## Picking a crystal by its electron affinity: a look at films with (11-20) faces that contain bromine

Which of 11 films with (11-20) faces that contain bromine has an electron affinity of 3.519 eV, within 0.080 eV? To find out, we calculate the electron affinity with PBE in GPAW, one candidate at a time. From previous calculations, the candidates have these values of mean nearest-neighbour distance:

| candidate | crystal structure | film | mean nearest-neighbour distance (Å) |
|---|---|---|---|
| NaAgBrCl(11-20) | R3m | 6.2 Å | 2.612 |
| CsKBr2(11-20) | R-3m | 7.5 Å | 3.376 |
| Na2BrCl(11-20) | R-3m | 10.4 Å | 2.812 |
| Na3BrCl2(11-20) | P-6m2 | 8.0 Å | 2.728 |
| K2BrCl(11-20) | R-3m | 6.9 Å | 3.179 |
| K3BrCl2(11-20) | P-6m2 | 4.5 Å | 3.002 |
| CrCuAsBr(11-20) | R3m | 5.6 Å | 2.350 |
| Sr4BrN2F(11-20) | – | 8 Å, Br at the surface | 2.500 |
| CsGeBr3(11-20) | R3m | 4.0 Å | 2.763 |
| GaCuAsBr(11-20) | R3m | 4.1 Å | 2.364 |
| CuAgBr2(11-20) | R3m | 4.2 Å | 2.451 |

For films with (11-20) faces that contain bromine, earlier results show that mean nearest-neighbour distance and electron affinity tend to move in opposite directions: a larger mean nearest-neighbour distance mostly means a smaller electron affinity. We use this to pick the next candidate.

The first candidate is Na3BrCl2(11-20), with an electron affinity of 2.366 eV.

That falls short of the target, which points to a smaller mean nearest-neighbour distance. The choice is CrCuAsBr(11-20), with a mean nearest-neighbour distance of 2.350 Å, and it comes out at 3.661 eV.

Drawing a straight line through the last two points suggests a mean nearest-neighbour distance of roughly 2.391 Å. The nearest remaining candidate is GaCuAsBr(11-20) (2.364 Å), which gives 3.492 eV.

That settles it: this crystal is the one we were after.